## A search among crystals that contain silicon for a given mean nearest-neighbour distance

We searched among 14 crystals that contain silicon for one with a mean nearest-neighbour distance of 2.272 Å, within 0.030 Å, calculating the mean nearest-neighbour distance with PBEsol in Quantum ESPRESSO 7.5 for one candidate at a time. Each candidate's mean atomic mass was known beforehand and is given in the table below.

```
candidate,structure,mean atomic mass (u)
Fe3Si,Fm-3m,48.91
Si2C3,Imma,18.44
HfTi2MoSi4,Pmm2,60.31
Mo3SiC4,P-43m,45.50
WSi2C3,P3m1,46.01
SiO2,I-4m2,20.03
SiGeSO3,P1,30.13
Co2NiSi6,P-3m1,38.34
SiS2,Pa-3,30.74
HfTi2NiSi4,Pm,55.66
NbReSi,P-62m,102.40
NbSi2Ge2C,P3m1,51.06
MnFe2Si,Heusler,48.68
SiGeO4,P2_1,27.45
```

Since earlier results for crystals that contain silicon show that a larger mean nearest-neighbour distance is mostly found where the mean atomic mass is higher, the search was directed accordingly. The initial calculation, for SiGeSO3, gives 1.737 Å. This is below the target, so we turned to a crystal with a higher mean atomic mass, namely HfTi2MoSi4 (60.31 u), which gives 2.574 Å. Going by a linear estimate through the last two results, the target lies at a mean atomic mass near 49.42 u. Among the remaining crystals, Fe3Si is closest with 48.91 u, and it gives 2.397 Å. A straight line through the last two results puts the target at a mean atomic mass of about 40.86 u. Of the candidates left, Co2NiSi6 comes nearest, with 38.34 u. It gives 2.282 Å. With agreement within the tolerance, this crystal is the one sought, found after four runs.